Which of 15 crystals of space group Imm2 has a formation energy of -0.602 eV/atom, within 0.100 eV/atom? We calculate the formation energy for one candidate at a time, with PBEsol in CP2K 2026.2.

Earlier calculations supply one number per candidate: its mean nearest-neighbour distance. The table gives these numbers.

```
candidate	mean nearest-neighbour distance (Å)
KLaRu2O6	2.074
Si2GeSnO8	1.814
KAlRu2O6	1.924
Al2B3PN4	1.755
SrCaTa2O6	2.111
TaWN2	2.184
HfTiW2Mo2	2.781
In5Sb2As3	2.690
Sc2GeTe2Se2	2.711
HfTaW2Mo2	2.784
AlCuPt	2.616
LaYAl2O6	1.987
GeSb2Te2Se2	2.749
ZnCd2SeS2	2.418
Al2InN3	1.939
```

Earlier results for crystals of space group Imm2 show a pattern. Those with a larger mean nearest-neighbour distance mostly have a higher formation energy. This guides the choice of the next candidate.

For HfTiW2Mo2, the first candidate, the formation energy is -0.055 eV/atom. That is too high. So the next crystal should have a smaller mean nearest-neighbour distance. We pick In5Sb2As3, with 2.690 Å. It gives -0.130 eV/atom. A linear estimate points to a mean nearest-neighbour distance near 2.117 Å. The nearest remaining candidate is SrCaTa2O6, with 2.111 Å. Its result is -3.014 eV/atom. Draw a straight line through the last two points. It reaches the target at a mean nearest-neighbour distance of roughly 2.595 Å. AlCuPt, at 2.616 Å, is the closest match left. It gives -0.598 eV/atom. That matches the target of -0.602 eV/atom. The search ends here, after four runs.